**Finding a crystal with a wanted volume per atom among crystals of space group P2_1/c that contain carbon**

The question is which of 9 crystals of space group P2_1/c that contain carbon reaches a volume per atom of 8.925 Å³, with a tolerance of 0.200 Å³. r2SCAN+D3(BJ) calculations in the unnamed code test one candidate at a time.

Each candidate comes with a known mean atomic mass:

```
candidate  mean atomic mass (u)
H4CSN2                      9.5
CuH6C2                     10.4
H11C19                      8.0
H4CN2O                      7.5
HC5SIO                     26.2
ZnH6C2                     10.6
H3C4S3N                    14.7
H3C4O                       8.4
H2C5S2N2                   14.0
```

The choice rests on earlier results for crystals of space group P2_1/c that contain carbon, in which a higher mean atomic mass mostly comes with a larger volume per atom. HC5SIO comes first. Its volume per atom is 16.213 Å³. That is too high, so a crystal with a lower mean atomic mass comes next: CuH6C2, with 10.4 u. It gives 7.669 Å³. A linear estimate puts the target near a mean atomic mass of 12.7 u, so H2C5S2N2, the nearest remaining at 14.0 u, comes next. The result is 12.833 Å³. The last two results, joined by a straight line, suggest a mean atomic mass of about 11.3 u. Among the remaining crystals, ZnH6C2 at 10.6 u is closest. It gives 9.257 Å³. No untried candidate has a mean atomic mass between 10.4 u and 10.6 u, which is where the results so far and the search rule put the wanted crystal. The search therefore stops. Its closest result was 9.257 Å³, for ZnH6C2.